### Searching among crystals that contain yttrium for a wanted volume per atom

Among 12 crystals that contain yttrium, one with a volume per atom of 26.28 Å³ is wanted. Results within 0.80 Å³ count as a match. The volume per atom comes from r2SCAN calculations in the unnamed plane-wave code, done for one candidate after another. The following table gives the mean atomic mass of each candidate, which is already known.

| candidate | structure | mean atomic mass (u) |
|---|---|---|
| SrY2 | Pn-3m | 88 |
| Y2AsN | R-3m | 67 |
| YP | zinc blende | 60 |
| YP | rock salt | 60 |
| YAl3N4 | P3m1 | 28 |
| YAl7N8 | Cm | 24 |
| Y2CoS4 | spinel | 52 |
| YAu | Cmcm | 143 |
| YN | rock salt | 51 |
| YB | rock salt | 50 |
| Y3Ge | Cu3Au type | 85 |
| YSe2 | Immm | 82 |

Among crystals that contain yttrium, a higher mean atomic mass mostly goes with a larger volume per atom. This is known from earlier results. It helps us choose the next candidate.

For the first run, I chose Y2AsN. Its calculated volume per atom is 19.17 Å³. This result is too low. So the next candidate should have a higher mean atomic mass. I chose SrY2, with a mean atomic mass of 88 u. It gives 37.36 Å³. A straight line through the last two results puts the target at a mean atomic mass of about 75 u. Of the remaining candidates, YSe2 comes nearest, with 82 u. It gives 25.82 Å³. The target of 26.28 Å³ is met within the tolerance. The search over crystals took three runs.